Our goal is a band gap of 1.015 eV, within 0.100 eV, and the candidates are 11 crystals that contain oxygen. Each is calculated separately with PBE using Quantum ESPRESSO.

Before the search begins, it helps to recall the formation energy of each candidate, which earlier calculations have already provided. These values are given in the following table.

```
candidate     structure  formation energy (eV/atom)
TaAlO4           I4_1md                       -2.87
SnSiO4            F-43m                       -1.93
LiCuBi2O6           R32                       -0.94
KLaRu2O6         P4/mmm                       -1.69
HfPb4O6            R-3c                       -1.57
CuCrO2             R-3m                       -1.42
Na4MgZnSi2O8         P1                       -2.29
NaLiNi2O4          P2/m                       -1.17
Cu4SiCO6             C2                       -1.04
ZrTi2Pb3O9       P4/mmm                       -2.32
TaNbAl2O8          Immm                       -2.80
```

The choice of candidates is guided by what earlier results show for crystals that contain oxygen, namely that those with a higher formation energy mostly have a smaller band gap. Our first calculation is for LiCuBi2O6, and it returns a band gap of 0.000 eV. The result falls short of the target. We therefore choose HfPb4O6, with its lower formation energy of -1.57 eV/atom, and the calculation gives 1.587 eV. Drawing a straight line through the two latest results, we expect the target near a formation energy of -1.34 eV/atom. The closest remaining candidate is CuCrO2 (-1.42 eV/atom), which yields 0.995 eV. Because this result meets the target of 1.015 eV within the tolerance, this crystal is the one the search was after.